The biaxial strain in the (0001) plane is varied for Bi3SbTe6 (R3m). The aim is a mean nearest-neighbour distance of 3.069 Å, with a tolerance of 0.002 Å. MACE 0.3.16 computes each run with MACE-MPA-0+D3(BJ). Only the following settings can be computed: -2, -1, 0, +1 and +2 %.

At 0 %, the first run yields 3.085 Å. The value so far is too high. We know that stretching a crystal usually moves its atoms apart. The next setting is therefore -2 %. It gives 3.070 Å. That lies within the tolerance. The search took two runs.